Screening crystals of three elements for a target formation energy

Among 10 crystals of three elements, the aim is a formation energy of −0.951 eV/atom within 0.090 eV/atom. Candidates are calculated one after another with SevenNet-0 in SevenNet 0.13.0.

Known values of mean atomic mass for all candidates:

| candidate | structure | mean atomic mass (u) |
|---|---|---|
| KMgBi | P4/nmm | 90.8 |
| Mg5Cd3S8 | P-4 | 44.7 |
| Sc4AlN5 | C2/m | 27.7 |
| GaIn3P4 | P-43m | 67.3 |
| Ta2VN3 | P-6m2 | 75.8 |
| TiReSi | P-62m | 87.4 |
| CdTiO3 | R-3 | 41.7 |
| TaAlO4 | P-42_1m | 45.3 |
| BaTiO3 | cubic perovskite | 46.6 |
| BePdF6 | R-3 | 28.7 |

Earlier results for crystals of three elements show that those with a higher mean atomic mass mostly also have a higher formation energy. This guides the choice of candidates.

1. First comes Sc4AlN5, whose formation energy comes out as −1.774 eV/atom.
2. For BaTiO3, chosen for its higher mean atomic mass of 46.6 u after a result that was too low, the calculation gives −3.127 eV/atom.
3. The result for BaTiO3 moved away from the target, against the rule of thumb, so the mean atomic mass is not all that counts. The search continues. For KMgBi, chosen for its higher mean atomic mass of 90.8 u after a result that was too low, the calculation gives −0.485 eV/atom.
4. Linear estimate from the last two results: a mean atomic mass of about 83.0 u. Nearest among those left is TiReSi with 87.4 u. Its result is −0.756 eV/atom.
5. With the value above the target, Ta2VN3 is tried next for its lower mean atomic mass of 75.8 u. The result is −0.937 eV/atom.

Since the result falls within the tolerance of the target, this crystal is the answer and the search ends.